The question was which of 14 crystals that contain bromine had a formation energy of −0.4300 eV/atom, within 0.0500 eV/atom. The formation energy was calculated for one candidate at a time with PBE in VASP 6.6.1.

The mean nearest-neighbour distance of each candidate, known from earlier calculations, was as follows.

| candidate | structure | mean nearest-neighbour distance (Å) |
|---|---|---|
| CuAg2TeS3Br | Cm | 2.41 |
| Cu6Br5Cl | P31m | 2.42 |
| Ag4BrCl3 | Pm-3m | 2.83 |
| RbKSeBr6 | P4_2/mmc | 2.87 |
| In2Ag4BrCl5 | P3m1 | 2.72 |
| CuBiBr4 | R-3m | 2.56 |
| Cs4CaSn2PbBr12 | I4/mmm | 3.17 |
| CsSnBr3 | cubic perovskite | 3.19 |
| ZnFePBr | Cm | 2.44 |
| Sn8Sb4BrCl3 | R-3m | 3.10 |
| Cs2Ca2BrCl5 | I4/mmm | 2.97 |
| Rb2PtBr3Cl3 | R3m | 2.70 |
| MgPb2Br6 | P-3m1 | 2.92 |
| Cs4NbGaBr12 | R-3m | 2.81 |

In earlier results for crystals that contain bromine, those with a larger mean nearest-neighbour distance tended to have a lower formation energy. Candidates were chosen with this in mind.

The first candidate was ZnFePBr, whose formation energy came out as −0.0966 eV/atom. Too high. The search moved to a larger mean nearest-neighbour distance and chose Rb2PtBr3Cl3, at 2.70 Å, which gave −1.1921 eV/atom. Drawing a straight line through the previous two results pointed to a mean nearest-neighbour distance of about 2.52 Å. Among those left, CuBiBr4 (2.56 Å) was closest. Its result was −0.4254 eV/atom. This crystal matched the target of −0.4300 eV/atom, and the search was ended after three runs.